Which of 9 crystals of four elements has a minimum direct gap of 3.46 eV, within 0.08 eV? This is answered by calculating the minimum direct gap of one candidate at a time, with PBEsol+U in VASP. The crystal structures had been relaxed with r2SCAN before these calculations were made. Below, the candidates are listed with their mean atomic mass, which did not need to be calculated for the search.

| candidate | structure | mean atomic mass (u) |
|---|---|---|
| ZrTi2Pb3O9 | Pmm2 | 64 |
| TiPbBi2O6 | Pmm2 | 77 |
| Ca2TiSnO6 | Fm-3m | 34 |
| LuAl2BiO6 | P4/mmm | 53 |
| ZrHfTi2O8 | Pmm2 | 41 |
| NaLaTi2O6 | P4/mmm | 35 |
| Zn4TeSe2S | Cm | 72 |
| LiLaNb2O7 | I-4m2 | 40 |
| ZnCdHgTe3 | Imm2 | 127 |

Among crystals of four elements, earlier results suggest that the minimum direct gap mostly falls as the mean atomic mass rises. The search uses this to choose the next candidate.

ZrTi2Pb3O9 is calculated first, with a result of 2.84 eV. That is below the target. The next candidate therefore has a lower mean atomic mass: LuAl2BiO6, at 53 u, which gives 3.05 eV. To bring the result up, the search picks a crystal with a lower mean atomic mass: LiLaNb2O7 (40 u). It gives 1.68 eV. With LiLaNb2O7, the result went the wrong way. This shows that the mean atomic mass is not the only factor, and the search continues from here. To bring the result up, the search picks a crystal with a lower mean atomic mass: Ca2TiSnO6 (34 u). It gives 3.51 eV. This crystal fits the search, and no further candidates are needed.